# Which of the crystals of space group I-4 reaches the wanted volume per atom

Among 15 crystals of space group I-4, which has a volume per atom of 28.2 Å³, within 0.7 Å³? To find out, we calculated the volume per atom of one candidate at a time with SCAN+rVV10 in VASP.

The table below lists the mean atomic mass of each candidate, which is already known.

```
candidate   mean atomic mass (u)
Ga4InSb4P                  91.17
InB4Sb4P                   67.61
CuAu2PS4                   77.09
Li2CuPS4                   29.58
Al4InSb4P                  74.08
InAg2BSe4                  82.16
Mg2GeSnAs4                 67.45
Zn2SiSnP4                  50.18
SiSnPb2P4                  85.64
SrCaTiPtO6                 46.66
AlGaTe5                   104.96
Mg2GeSnP4                  45.48
InAgAuBSe4                 93.29
InAu2BSe4                 104.43
HfSi5N8                    30.78
```

Earlier results for crystals of space group I-4 show that those with a higher mean atomic mass mostly have a larger volume per atom. We use this to guide the choice of candidates.

The first candidate is AlGaTe5, whose volume per atom comes out as 31.6 Å³. Too high a value calls for a lower mean atomic mass. The next candidate is Ga4InSb4P, at 91.17 u, and it gives 27.5 Å³. This crystal satisfies the target of 28.2 Å³, which ends the search.